## Finding the share of As replaced by Sb for a target Young's modulus in AlAs (zinc blende)

At which share of As replaced by Sb does the Young's modulus of AlAs (zinc blende) come to 78.4 GPa, within 1.0 GPa? This is answered with calculations in VASP, using PBEsol. Calculations are available only at 0, 25, 50, 75 and 100 %.

The first setting tried is 100 %. The calculation gives 73.3 GPa. The first run was made at a setting at one end of the range, and its value was too low, so only settings on one side remain. The next run therefore uses 50 %, which gives 84.5 GPa. A linear estimate from the last two runs puts the target near 77 %. The closest setting that can be used is 75 %. The run there gives 78.7 GPa. This value, 78.7 GPa at 75 %, lies within the tolerance. The search ends here after three runs.

The table below gives each run in turn. The sequence matches the order of the work.

```
share replaced (%)  Young's modulus (GPa)
100                                  73.3
50                                   84.5
75                                   78.7
```